Biaxial strain in the (0001) plane required for a target density of MgGeN2 (P3m1)

Target: a density of 4.33 g/cm³ for MgGeN2 (P3m1), within 0.02 g/cm³, set by biaxial strain in the (0001) plane. Runs use PET-OMAD-S in UPET. Settings other than -3, -1.5, 0, +1.5 and +3 % are not available.

Starting at -3 % gives 4.54 g/cm³. The value so far is too high. Since stretching a crystal usually lowers its density, the next setting is 0 %, which gives 4.33 g/cm³. The target 4.33 g/cm³ is met within the tolerance, which ends the search after two runs.